Our goal: tune the share of In replaced by Ga until the volume per atom of ScInN2 (P2/m) comes to 11.4 Å³, to within 0.1 Å³. Each run is a PBEsol calculation done in ABINIT. The settings we can run are 0, 33.3, 66.7 and 100 %, and those are the only ones available to us.

Starting at 66.7 %, we get 10.9 Å³. The value is below the target, and one point doesn't show us the direction. A second run at 100 % gives 10.3 Å³. A straight line through the two most recent points crosses the target at about 39 %. Running at the nearest setting, 33.3 %, gives 11.4 Å³. That is within the tolerance, and the search stops after three runs.

Every run mentioned so far appears in the table below, earliest first.

| share replaced (%) | volume per atom (Å³) |
|---|---|
| 66.7 | 10.9 |
| 100 | 10.3 |
| 33.3 | 11.4 |